Setting the formation energy of AlIn3P4 (I-42m) through the share of In replaced by Ga

Here is the question. At which share of In replaced by Ga does the formation energy of AlIn3P4 (I-42m) reach -0.3092 eV/atom, within 0.0070 eV/atom? We answer it with PBEsol calculations in VASP 6.6.1. The catch is that runs exist for 0, 16.7, 66.7, 83.3 and 100 % and for nothing in between.

First try: 0 %. That gives -0.2920 eV/atom. With the extreme setting yielding an excessive value in the first run, the remaining candidates all lie on a single side. The subsequent calculation at 16.7 % returns -0.3084 eV/atom. This is close enough to -0.3092 eV/atom. We are done, after two runs.